### Crystals that contain sulfur with a given minimum direct gap

This entry searches 11 crystals that contain sulfur for a minimum direct gap of 3.3 eV within 0.1 eV. Each candidate is calculated in turn with r2SCAN+D3(BJ) in GPAW. The crystal structures were relaxed beforehand with PBE+D3(BJ). Known values of mean atomic mass for all candidates:

\begin{tabular}{lrr}
\hline
candidate & structure & mean atomic mass (u) \\
\hline
Sn2SeS3 & P3m1 & 68.76 \\
In2S3 & R-3m & 65.16 \\
SiS2 & I-42d & 30.74 \\
GeSnS4 & P2/m & 53.26 \\
SnSeS & P2/m & 76.58 \\
InPTe2S2 & C2 & 77.52 \\
SeS & C2 & 55.52 \\
Al8Se7S & P3m1 & 50.04 \\
Ga2In2SeS3 & P3m1 & 68.03 \\
GeSnSe2S2 & P2/m & 68.90 \\
SnS2 & I-42d & 60.94 \\
\hline
\end{tabular}

Among crystals that contain sulfur, a higher mean atomic mass has mostly gone with a smaller minimum direct gap in earlier results. The choice of the next candidate relies on this, within crystals that contain sulfur only. The first candidate is Al8Se7S, with a minimum direct gap of 2.7 eV. Too low: the search moves to a lower mean atomic mass, choosing SiS2 (30.74 u). The result is 3.3 eV. The value lies within the tolerance, so this crystal is the answer to the search.